For Al2GaAs3 (P3m1), which biaxial strain in the (11-20) plane brings the band gap to 1.593 eV? We accept a result within 0.020 eV. Calculations are done with HSE06, using VASP. These calculations start from structures relaxed with PBEsol. The available settings are 0, +0.8, +1.6 and +2.4 %. No other values can be run.

The search begins at 0 %, where the value is 1.989 eV. The first run used the setting at one end of the range, and its value came out too high. Only settings on one side remain, so +1.6 % is next. It gives 1.729 eV. From the last two runs, a linear estimate gives about +2.44 %. The closest setting we can use is +2.4 %. This gives 1.582 eV. This is within the tolerance. The search ends after three runs.